# Share of C replaced by Ge needed for a chosen lattice parameter a in SiC (wurtzite)

Question: at which share of C replaced by Ge does the lattice parameter a of SiC (wurtzite) reach 3.09 Å, within 0.04 Å? We answer this with PBE calculations in the unnamed plane-wave code. Runs can be done at 0, 50, 75 and 100 % and nowhere else. Any answer has to come from one of these settings.

The first run, at 50 %, gives 3.46 Å.

Too high so far. We do not yet know which way to move, so we test 0 %. This gives 3.09 Å.

This value is close enough to the target of 3.09 Å. The search took two runs.